Biaxial strain in the (100) plane as a means to set the strain normal to the plane of Ni2PdPtSi4 (Pm)

We determine, with PBE in VASP 6.6.1, the biaxial strain in the (100) plane at which Ni2PdPtSi4 (Pm) attains a strain normal to the plane of -0.785 % to within 0.200 %. Calculations are available only at -2, -1, +1 and +2 %.

We begin at -1 % and obtain 0.889 %.

The current value is too high, and a crystal that is stretched in a plane usually gets thinner across it. The search therefore moves to +1 %, with -0.777 %.

This is within tolerance, and the search ends.